# Matching a target bulk modulus within crystals that contain germanium

Using PBE in the unnamed plane-wave code, the bulk modulus was computed candidate by candidate to find, among 16 crystals that contain germanium, one at 168.9 GPa within 6.0 GPa.

Prior calculations supplied the mean nearest-neighbour distance for the candidates, which is tabulated as follows.

```
candidate    structure  mean nearest-neighbour distance (Å)
GeSnO3             R32                                 2.04
ZnIn2GeO6        P-6m2                                 1.98
HfGeO4          P2_1/c                                 1.94
GePb4Te2Se3         Cm                                 2.94
SiGe4Pb3         P-43m                                 2.60
SiGe11            P3m1                                 2.47
MgGeSn2O6           R3                                 2.09
SiGe          wurtzite                                 2.42
Ta4Co7Ge6        Im-3m                                 2.49
SiGe4Sn3         P-43m                                 2.55
WMoSi2Ge2           Cm                                 2.64
HfTiSiGe          Pmma                                 2.70
Si3GeO8           Immm                                 1.79
TiGe          P6_3/mmc                                 2.53
Ti3CoPd2Ge3       Amm2                                 2.50
Si5GeC4            I-4                                 1.96
```

Previous results on crystals that contain germanium showed the mean nearest-neighbour distance and the bulk modulus mostly moving in opposite directions, those with a larger mean nearest-neighbour distance having a lower bulk modulus. This guided the search.

1. For Ti3CoPd2Ge3, calculated first, the bulk modulus came out as 154.7 GPa.
2. As the result was too low, SiGe11 followed, with a smaller mean nearest-neighbour distance of 2.47 Å. It gave 61.1 GPa.
3. Contrary to the guiding tendency, the result for SiGe11 moved away from the target. Factors other than the mean nearest-neighbour distance evidently played a role, and the search continued. Since the value fell short of the target, the next candidate was chosen with a smaller mean nearest-neighbour distance. The calculation for HfGeO4 (1.94 Å) yielded 201.5 GPa.
4. A straight line through the last two results placed the target at a mean nearest-neighbour distance of about 2.06 Å. Of the remaining candidates, GeSnO3 came closest, with 2.04 Å, and gave 135.0 GPa.
5. The last two results, joined by a straight line, pointed to a mean nearest-neighbour distance of about 1.99 Å. Among those left, ZnIn2GeO6 was closest at 1.98 Å, and it gave 124.3 GPa.
6. The result for ZnIn2GeO6 moved away from the target, contrary to the rule of thumb, so the mean nearest-neighbour distance did not determine the outcome alone. The search continued. Since the value fell short of the target, the next candidate was chosen with a smaller mean nearest-neighbour distance. The calculation for Si5GeC4 (1.96 Å) yielded 167.2 GPa.

This crystal was therefore identified as the one sought, and the search ended after six runs.